For Mo2Se3S (P-3m1) I looked for the biaxial strain in the (0001) plane that gives a mean nearest-neighbour distance of 2.497 Å, accepting a deviation of up to 0.001 Å. The calculations were done with PBE+D3(BJ) in VASP. I can run the calculation at -1.6, -0.8, 0, +0.8 and +1.6 % and at no other setting.

Starting point: 0 %, with a result of 2.486 Å. It is known that stretching a crystal usually moves its atoms apart. The value I have is too low, so I stepped to +0.8 % on the appropriate side and obtained 2.492 Å. A linear estimate from the last two points puts the target near +1.47 %. I ran the closest setting, +1.6 %, and got 2.497 Å. This is close enough to the target of 2.497 Å, and the search ends after three runs.